This search goes through 10 crystals of three elements to find one with a band gap of 0.43 eV, within 0.10 eV. Candidates are calculated one by one with mBJ, using VASP. Before these calculations, the structures had been relaxed with r2SCAN, which is a different method. The table below lists the mean atomic mass of each candidate, which is already known.

```
candidate        mean atomic mass (u)
GaAlAs2 (I-42d)                    62
GaInO3 (R32)                       47
Ga2AsN (Cm)                        57
GaCuO2 (R-3m)                      41
CaWSe4 (I4_1/a)                    90
ScTlSe2 (R-3m)                    102
CaGeO3 (Pnma)                      32
ZnSnSb2 (I-42d)                   107
Si7SnC8 (Cm)                       26
HfGe3O8 (Cmmm)                     44
```

To decide which candidate to try, we use what is known about crystals of three elements. Earlier results show that those with a higher mean atomic mass mostly have a smaller band gap.

The first calculation is for CaWSe4 and gives 0.81 eV.

Too high. Following the rule of thumb, we pick ScTlSe2, with a higher mean atomic mass of 102 u. The result is 1.13 eV.

ScTlSe2 gives a result further from the target, although the rule of thumb suggested otherwise. Other factors besides the mean atomic mass play a role. The search continues. To lower the result, we choose a higher mean atomic mass. The candidate ZnSnSb2 (107 u) gives 0.42 eV.

This matches the target of 0.43 eV within the tolerance, so this crystal is the one we are looking for.